The task: among 14 films that contain gallium, find one with an electron affinity of 2.180 eV, give or take 0.080 eV. Each candidate is calculated separately with HSE06, using VASP 6.6.1. The atomic positions and cell shapes were taken from a relaxation with PBE. We start from the band gap of the candidates, which earlier calculations provide:

```
candidate         crystal structure    film  band gap (eV)
GaInAsP(11-20)                  R3m   4.1 Å          2.496
ScGaN2(11-20)                  P3m1   8.5 Å          2.812
GaInSbAs(11-20)                P3m1   4.4 Å          2.199
Ga3SbP2(010)                   Imm2  12.2 Å          1.135
AlGa2B2P5(11-20)                R3m   7.2 Å          1.662
Ga3SbAs2(11-20)                P3m1   8.4 Å          1.489
Ga2InSb3(010)                  Imm2  20.2 Å          0.841
GaN(110)                zinc blende   8.0 Å          2.584
Al3GaAs3P(11-20)                R3m  10.0 Å          1.520
GaIn2As2P(11-20)               P3m1   6.3 Å          1.156
ScAlGaN3(010)                  Imm2   6.6 Å          3.040
AlGaSbP(11-20)                 P3m1   4.1 Å          2.287
GaAlAs2(11-20)                  R3m   4.1 Å          2.457
Ga2BiSb(110)                  I-42d   8.9 Å          0.800
```

Earlier results for films that contain gallium show that those with a larger band gap mostly have a smaller electron affinity. We use this to guide the choice. The first candidate is GaInAsP(11-20). Its electron affinity comes out as 3.301 eV. Since the result exceeds the target, the next candidate has a larger band gap. This is ScAlGaN3(010) (3.040 eV), which gives 2.055 eV. Using a linear estimate through the last two points, we aim for a band gap of about 2.985 eV. That leads us to ScGaN2(11-20), with 2.812 eV, and the result is 2.183 eV. This crystal fits the target, and the search is done.